### Searching crystals of space group I-42m that contain oxygen for a target formation energy

Which of 9 crystals of space group I-42m that contain oxygen had a formation energy of −3.5440 eV/atom, within 0.0700 eV/atom? To find out, we calculated the formation energy of one candidate at a time, using LDA in the unnamed plane-wave code. The volume per atom of each candidate was already known from earlier calculations. We listed these values in the table below.

```
candidate  volume per atom (Å³)
SrZrAl2O6                 9.792
LuScAl2O6                 9.249
Cs3TaO8                  17.328
LuYAl2O6                  9.589
SrAl2SnO6                 9.989
SrTiAl2O6                 9.526
Cs2RbTaO8                16.648
SrHfAl2O6                 9.765
EuTi2PbO6                11.467
```

Among crystals of space group I-42m that contain oxygen, a larger volume per atom had mostly gone together with a higher formation energy in earlier results. This pattern helped us decide which candidate to try. As the first candidate we took SrAl2SnO6. The result was −2.8461 eV/atom. Since the value was too high, the next candidate needed a smaller volume per atom. We took LuScAl2O6 (9.249 Å³), which gave −3.5478 eV/atom. Its result fell within the tolerance of the target, and we ended the search after two runs.